# Volume per atom of SiGeSn (P-3m1) as a function of strain along [11-20] under uniaxial stress

The volume per atom of SiGeSn (P-3m1) depends on the strain along [11-20] under uniaxial stress. The setting at which it reaches 25.08 Å³, within 0.01 Å³, is located here by calculations with PET-OMAD-S in UPET 0.3.1. It should be understood that results can be obtained solely at -2.25, -1.5, -0.75 and 0 %.

The initial run is made at 0 %. It gives 25.35 Å³. The value obtained so far is too high. Since stretching a crystal usually gives it more volume, the next run is made at −0.75 %, which gives 25.26 Å³.

On a linear estimate from the preceding two runs, the target should be met near −2.25 %. The next run is at −2.25 %, the nearest setting available, and gives 25.08 Å³. It agrees with the target of 25.08 Å³ within the tolerance, which concludes the search.